Which of 9 crystals of three elements has a transverse speed of sound of 2.69 km/s, within 0.10 km/s? I worked through them one at a time with PBEsol+D3(BJ)-ATM calculations in the unnamed plane-wave code. From earlier calculations I already had the volume per atom of each candidate:

```
candidate         structure  volume per atom (Å³)
ZrGeO4                I-4m2                12.306
YAlO3      cubic perovskite                 9.780
CaMg2Sb2              P-3m1                26.609
NaMgP                P4/nmm                20.160
NaMgAs               P4/nmm                21.630
HgZnTe2               P-4m2                30.014
CaMg2Bi2              P-3m1                28.186
YAlO3                  Imma                 9.911
Zn3HgTe4              P-43m                28.485
```

In earlier results for crystals of three elements, the ones with a larger volume per atom mostly had a lower transverse speed of sound, which is what I used here.

The first candidate is YAlO3 (cubic perovskite), and its transverse speed of sound comes out as 5.26 km/s.

This is too high, so a crystal with a larger volume per atom is next: CaMg2Sb2, with 26.609 Å³. It gives 2.69 km/s.

This is the one, and the search ends here.